# Tuning the lattice parameter b of BiSbTeSe2 (R3m) by share of Se replaced by S

The question addressed here is at which share of Se replaced by S the lattice parameter b of BiSbTeSe2 (R3m) comes to 4.167 Å within 0.004 Å. Calculations with PBE+D3(BJ) in VASP provide the answer. Runs can be carried out at 0, 25, 50, 75 and 100 %, and at no other setting.

The first run, at 75 %, gives 4.099 Å. This value is too low, and a single run does not show which direction to take, so a second run is made at 25 %. It gives 4.144 Å.

The direction was correct but the change too small. A run further on, at 0 %, yields 4.168 Å. This value lies within the tolerance of the target, so the search stops here. The runs, interpolated, indicate that 4.167 Å is met exactly at about 1.0 %.

The following table gives all runs in the order in which they were carried out.

```
share replaced (%)  b (Å)
75                  4.099
25                  4.144
0                   4.168
```